**Which of the crystals of space group P4mm has the wanted density?**

Here the question is which of 12 crystals of space group P4mm reaches a density of 3.0 g/cm³, give or take 0.2 g/cm³. The density is computed for one candidate at a time, with PBE in the unnamed code.

For all candidates, the mean atomic mass is known in advance:

```
candidate  mean atomic mass (u)
NbIn2P3                   69.24
GaS5                      38.34
BiTe3O                   121.56
TeO4                      38.32
Mg3BiSb                   80.73
AlIn2Sb3                 103.65
MgPtS3                    63.11
Mg2Ge2N                   41.58
Sn2As2Te                 102.97
K3Cd2Os                   88.72
Ca4Si3N                   32.32
Ta2SiO3                   73.00
```

The choice is guided by earlier results for crystals of space group P4mm, in which a higher mean atomic mass mostly goes with a higher density. We start with NbIn2P3, which gives 5.7 g/cm³. This is too high, so we move to a crystal with a lower mean atomic mass: Ca4Si3N, with 32.32 u. It gives 2.3 g/cm³. From a straight line through the two most recent results, the target corresponds to a mean atomic mass of about 39.92 u. The closest remaining crystal is GaS5 (38.34 u), with a result of 1.6 g/cm³. The result for GaS5 moved away from the target, against the rule of thumb, so the mean atomic mass is not the only factor. We continue the search. Since the result is below the target, the next candidate should have a higher mean atomic mass. We choose MgPtS3 (63.11 u), which gives 3.9 g/cm³. The result lies above the target, so we pick Mg2Ge2N, whose mean atomic mass of 41.58 u is lower. Its result is 3.1 g/cm³. This crystal therefore meets the target of 3.0 g/cm³, and the search is complete.